On the choice of biaxial strain in its plane that gives ZnCd2Cl6 (single layer) a desired maximum zone-centre phonon frequency without LO shift

For ZnCd2Cl6 (single layer), the aim is to find the biaxial strain in its plane at which the maximum zone-centre phonon frequency without LO shift comes to 256 cm⁻¹ within 1 cm⁻¹. Calculations with WC, carried out in SIESTA 5.4.2, settle the matter. Only the settings 0, +1.2, +2.4 and +3.6 % are open to calculation, which means that the value in question has to be located within this fixed set.

We begin at 0 %, where the calculation gives 261 cm⁻¹.

The search began at an end of the available settings, where the result proved too high. With every remaining option on the opposite side, the natural next step was +2.4 %, and it produced 251 cm⁻¹.

The last two runs, joined by a straight line, suggest that the target is reached at about +1.2 %. We therefore take +1.2 %, the nearest setting, and obtain 256 cm⁻¹.

The value is within the tolerance, so the search stops at this point.